There are 8 crystals of space group Immm to choose from. The aim is a maximum zone-centre phonon frequency without LO shift of 594 cm⁻¹, within 20 cm⁻¹. Candidates are calculated one after the other with PBE in VASP. The volume per atom of every candidate is known from earlier calculations. It is shown below.

| candidate | volume per atom (Å³) |
|---|---|
| Na3BrCl2 | 24.445 |
| Mg4CdO5 | 10.516 |
| HfTiGe2O8 | 10.772 |
| Zr2HfN3 | 11.980 |
| Zr3GeO8 | 12.262 |
| Al2BN3 | 7.525 |
| Co2Rh | 12.220 |
| ZrHf3O8 | 12.787 |

For crystals of space group Immm, earlier results link volume per atom and maximum zone-centre phonon frequency without LO shift. When the volume per atom is larger, the maximum zone-centre phonon frequency without LO shift is mostly lower. This guides the search.

1. First, Co2Rh is calculated. Its maximum zone-centre phonon frequency without LO shift is 224 cm⁻¹.
2. This is below the target. A smaller volume per atom should help. Al2BN3 has a volume per atom of 7.525 Å³, and its result is 789 cm⁻¹.
3. A linear estimate suggests a volume per atom of about 9.145 Å³. No remaining candidate is closer to this than Mg4CdO5, at 10.516 Å³. The calculation gives 594 cm⁻¹.

The value meets the target of 594 cm⁻¹. The search ends with this crystal.